Among 12 crystals that contain aluminium, we seek one whose band gap is 4.6 eV within 0.2 eV, calculating candidates one by one with G0W0@PBEsol in VASP 6.6.1. Structural relaxation preceded these calculations and used PBEsol.

Each candidate comes with a known mean atomic mass, listed here.

```
candidate  structure  mean atomic mass (u)
Al2InP3        I-4m2                  43.6
AlGaS3            Cm                  38.6
AlB2BiO6          C2                  35.4
AlGa3P4         P3m1                  45.0
AlGaO3           R32                  28.9
AlBAs2           R3m                  46.9
InAlN2        Pmn2_1                  42.5
AlF3       ReO3 type                  21.0
ScAl2GaN4         Pm                  28.1
GaAl3As4        P3m1                  56.3
ScAlGa2N4      P-4m2                  33.4
GaAlAs2        P-4m2                  61.6
```

Earlier results for crystals that contain aluminium show that those with a higher mean atomic mass mostly have a smaller band gap, and this guides the choice of candidates.

Calculation starts with AlF3, whose band gap comes out at 12.3 eV.

With the result above the target, the search moves to a higher mean atomic mass and takes AlBAs2 (46.9 u), which gives 1.0 eV.

From a linear estimate, the target should correspond to a mean atomic mass of about 38.6 u. Next is AlGaS3, whose mean atomic mass of 38.6 u is nearest to that, giving 2.4 eV.

A straight line through the last two results puts the target at a mean atomic mass of about 25.6 u. Of the remaining candidates, ScAl2GaN4 comes nearest with 28.1 u and gives 4.3 eV.

At this point the search is closed without a result. Its guiding rule and the values obtained so far require mean atomic mass between 21.0 u and 28.1 u. The untried candidates all lie outside this window. The nearest computed value was ScAl2GaN4's, at 4.3 eV.